This search asks which of 8 crystals of three elements has a minimum direct gap of 2.59 eV to within 0.08 eV. Candidates are calculated one by one with GLLB-SC, using GPAW. We took the structures as relaxed with PBEsol and did not relax them again.

We already know the mean atomic mass of all candidates. It is listed here.

| candidate | structure | mean atomic mass (u) |
|---|---|---|
| ZnBeS2 | P3m1 | 34.6 |
| Mg4TeSe3 | P3m1 | 57.7 |
| Si5GeN8 | R-3m | 23.2 |
| Li4PCl | R-3m | 15.7 |
| MgZnO2 | P4/mmm | 30.4 |
| SiGe5N8 | Pm | 35.9 |
| SiC2N4 | Pm | 15.4 |
| Pb2SeS | P-3m1 | 131.4 |

For crystals of three elements, earlier results suggest that as the mean atomic mass rises, the minimum direct gap tends to fall. That helps in choosing which candidate to try. Our first choice is SiGe5N8, with a result of 4.16 eV. Too high, so we pick a higher mean atomic mass. For Mg4TeSe3, with 57.7 u, we get 3.53 eV. The result is above the target. Next is Pb2SeS, with a higher mean atomic mass of 131.4 u, which gives 2.17 eV. The search ends here without a match. Going by the results so far and the rule that guided the search, the crystal we want should have a mean atomic mass between 57.7 u and 131.4 u, but none of the candidates we have not yet tried falls in that range. The closest result was that of Pb2SeS, at 2.17 eV.